The aim is to find which of 8 crystals of four elements has a longitudinal speed of sound of 3.990 km/s, within 0.090 km/s. The longitudinal speed of sound is calculated for one candidate at a time with PET-OMAD-S in UPET.

The following values of the volume per atom come from earlier calculations on the candidates.

```
candidate     structure  volume per atom (Å³)
Hf2TiNbN4           R3m                 10.64
Cd2Sn2AsP3           Pc                 25.81
Al4SbAsP2         P-42m                 23.02
AlGaSbAs           Pmm2                 25.75
ZrCu2WO6            R-3                 11.11
LaLu2ScS6        Pmn2_1                 22.16
Al3Ga2In2Sb7      I-4m2                 30.41
AlInBSb3           Imm2                 26.57
```

The candidates are crystals of four elements. For such crystals of four elements, earlier results link a larger volume per atom with a lower longitudinal speed of sound in most cases. The choice relies on this link.

For the first candidate, Cd2Sn2AsP3, the longitudinal speed of sound comes out as 4.313 km/s.

The value exceeds the target, so the search moves to a larger volume per atom. AlInBSb3, at 26.57 Å³, gives 4.099 km/s.

The result is too high, so the next candidate has a larger volume per atom: Al3Ga2In2Sb7, at 30.41 Å³. It gives 3.940 km/s.

The result matches the target of 3.990 km/s within the tolerance, so this crystal is the one sought.